Which of 11 crystals that contain lithium has a band gap of 1.994 eV, to within 0.100 eV, is determined by calculating one candidate after another with SCAN in VASP 6.6.1. All calculations were performed on structures previously relaxed with PBEsol.

For all candidates, the mean atomic mass is available beforehand. The values are listed below.

| candidate | structure | mean atomic mass (u) |
|---|---|---|
| LiPd | CsCl type | 56.7 |
| LiAu | CsCl type | 102.0 |
| Li2TlBiCl6 | Fm-3m | 64.0 |
| Li2VS2 | Fmm2 | 25.8 |
| Li4BN2Cl | P4/mmm | 12.8 |
| LiAuB2C2 | Imm2 | 41.6 |
| LiLaGeP2 | Pmmm | 56.1 |
| NaLiTaNbO6 | R3 | 40.0 |
| LiNO3 | R-3c | 13.8 |
| KLiBi2O6 | R32 | 56.0 |
| LiH2ClO | Cmcm | 12.1 |

The choice of the next candidate was guided by earlier results for crystals that contain lithium, according to which the band gap mostly falls as the mean atomic mass rises. The first candidate is LiH2ClO, for which a band gap of 6.297 eV is obtained. With the result above the target, Li2TlBiCl6 is selected next for its higher mean atomic mass of 64.0 u. This yields 1.926 eV. As this value lies within the tolerance of the target, the search among the crystals was concluded with this candidate.